Which of 10 crystals that contain oxygen has a density of states near the Fermi level of 0.41 states/eV per atom within 0.03 states/eV per atom? Density of states near the Fermi level is calculated one candidate at a time with LDA in CP2K 2026.2. Structures were relaxed beforehand with PBE+D3(BJ). The candidates with their known mean atomic mass:

```
candidate	structure	mean atomic mass (u)
SnO	P4/nmm	67.4
GaAgSeO	Pmm2	68.1
ScAgSeO	Pmm2	61.9
TiClO	Pmmn	33.1
CuSnO2	P4mm	53.6
ZnAg2SiO4	P-3m1	46.7
InAgSeO	Pmm2	79.4
AlAgSeO	Pmm2	57.5
VBrO	Pmmn	48.9
CoSO	P3m1	35.7
```

In earlier results for crystals that contain oxygen, mean atomic masses and densities of states near the Fermi level mostly move in opposite directions: a higher mean atomic mass usually means a lower density of states near the Fermi level. This guides the choice.

For TiClO, the first candidate, density of states near the Fermi level is 0.49 states/eV per atom. The value is above the target, so the next candidate has a higher mean atomic mass. This is ZnAg2SiO4 (46.7 u), which gives 0.46 states/eV per atom. Linear estimate: mean atomic mass of about 69.4 u. Closest remaining candidate GaAgSeO (68.1 u) gives 0.30 states/eV per atom. A straight line through the last two results puts the target at a mean atomic mass of about 53.4 u. Nearest among those left is CuSnO2 (53.6 u), giving 0.42 states/eV per atom. Close enough to 0.41 states/eV per atom, so this is the crystal sought.